The pressure is varied until the density of AlIn4Sb4P (P4mm) comes to 6.8 g/cm³, within 0.1 g/cm³. The runs use PBEsol in VASP 6.6.1. Runs can only be done at 0, 2, 4 and 8 GPa.

The search starts at 4 GPa. The result is 7.3 g/cm³.

So far the result is too high. It is known that pressure raises the density. This points to 2 GPa as the next setting, which gives 6.7 g/cm³.

This is within the tolerance. The search is complete.

If one interpolates between the runs, exactly 6.8 g/cm³ falls at about 2.33 GPa.